The task: find, among 9 crystals of three elements, a crystal whose band gap is 3.594 eV, within 0.100 eV. Each candidate gets its own HSE06 calculation in VASP 6.6.1.

Previous calculations supply the mean nearest-neighbour distance for all candidates, which the table shows.

| candidate | mean nearest-neighbour distance (Å) |
|---|---|
| ScAlO3 (R-3c) | 1.911 |
| Mg3PN (Pm-3m) | 2.244 |
| AlCuS2 (P6_3/mmc) | 2.216 |
| In2SeS4 (I4/m) | 2.495 |
| SnPb5Se6 (C2/m) | 3.050 |
| NbCoGe (half-Heusler) | 2.440 |
| LiLaO2 (P6_3/mmc) | 1.942 |
| Mg3HgTe4 (P-43m) | 2.802 |
| BaCu2O2 (I4_1/amd) | 1.998 |

Earlier results for crystals of three elements show that those with a larger mean nearest-neighbour distance mostly have a smaller band gap. We use this to guide the choice.

The first candidate is SnPb5Se6. It gives 0.560 eV. We need a higher value, so we choose Mg3PN, with a smaller mean nearest-neighbour distance of 2.244 Å. Its result is 2.499 eV. That is too low, so we turn to a crystal with a smaller mean nearest-neighbour distance: LiLaO2, with 1.942 Å. It gives 4.557 eV. A linear estimate from the last two results points to a mean nearest-neighbour distance of about 2.083 Å. We take BaCu2O2, at 1.998 Å the closest remaining candidate, and obtain 2.684 eV. With a target of 3.594 eV, the results and the search rule bound the mean nearest-neighbour distance below by 1.942 Å and above by 1.998 Å. No untried candidate lies within these bounds, so the search stops after four runs without a result. The closest result is that of BaCu2O2, 2.684 eV.